# Target transverse speed of sound within a set of crystals of space group R-3

This section searches 9 crystals of space group R-3 for one with a transverse speed of sound of 2.619 km/s within 0.040 km/s. Each candidate's transverse speed of sound is calculated in turn with SevenNet-l3i5, using SevenNet 0.13.0. The candidates and their mean nearest-neighbour distance, as obtained in earlier calculations, are tabulated below.

```
candidate  mean nearest-neighbour distance (Å)
Al3GaSe6                                  2.56
Ti2SnPbO6                                 2.00
NiPt3As8                                  2.44
Lu3GaO6                                   2.08
W3SeO12                                   1.88
La2YAlO6                                  2.07
In2CdSiO6                                 1.94
Lu3AlO6                                   2.02
Ni3PtAs8                                  2.41
```

The choice is guided by earlier results for crystals of space group R-3, in which a larger mean nearest-neighbour distance usually accompanies a lower transverse speed of sound.

1. First to be calculated is Ti2SnPbO6, with a transverse speed of sound of 2.378 km/s.
2. The result lies below the target. The next choice, W3SeO12, has a smaller mean nearest-neighbour distance of 1.88 Å and gives 3.757 km/s.
3. The result lies above the target. The next choice, In2CdSiO6, has a larger mean nearest-neighbour distance of 1.94 Å and gives 3.152 km/s.

The search ends without a match. Judging by the results so far and the rule used to guide the search, the sought crystal should have a mean nearest-neighbour distance between 1.94 Å and 2.00 Å, yet none of the untried candidates falls within that range. The closest result was that of Ti2SnPbO6, at 2.378 km/s.